Which of 10 crystals of space group P4/mmm has a shear modulus of 97.4 GPa, within 3.0 GPa? This is found by calculations with SevenNet-0 in SevenNet, one candidate at a time. For each candidate, mean nearest-neighbour distance has already been calculated. The results are given in the table.

<table>
<tr><th>candidate</th><th>mean nearest-neighbour distance (Å)</th></tr>
<tr><td>PrLuSn6</td><td>3.30</td></tr>
<tr><td>TaNbW2</td><td>2.81</td></tr>
<tr><td>ScZn2Ge</td><td>2.81</td></tr>
<tr><td>Ba2TiNbO6</td><td>2.20</td></tr>
<tr><td>Na2TaNbO6</td><td>2.16</td></tr>
<tr><td>Al2RhRu</td><td>2.58</td></tr>
<tr><td>ZrAl2PbO6</td><td>2.00</td></tr>
<tr><td>Sr6SeCN2</td><td>2.73</td></tr>
<tr><td>Ni2Ru3</td><td>2.60</td></tr>
<tr><td>TaNbC2</td><td>2.25</td></tr>
</table>

The choice is guided by earlier results for crystals of space group P4/mmm. In these, a larger mean nearest-neighbour distance mostly went with a lower shear modulus.

The first candidate is Sr6SeCN2. Its shear modulus comes out as 26.2 GPa.

Too low a value is found. Next comes ZrAl2PbO6, whose mean nearest-neighbour distance is smaller, at 2.00 Å. The result is 97.1 GPa.

This crystal meets the requirement. The search is finished after two runs.